## Tuning the band gap of AlGaPN (Cm) by thickness of a film with (010) faces

Runs with HSE06@PBE in GPAW 26.7.0 determine at which thickness of a film with (010) faces the band gap of AlGaPN (Cm) comes to 1.664 eV, within 0.060 eV. The structures used here were relaxed with PBEsol in advance. Runs are possible only at the following settings: 3.5, 5.2, 7 and 8.7 Å.

Starting at 7 Å gives 1.809 eV. Too high. With one run the direction is unknown, so a second run is made at 5.2 Å: 2.019 eV. The change was in the wrong direction. A run at 8.7 Å yields 1.656 eV. This is within the tolerance. The search is complete after three runs.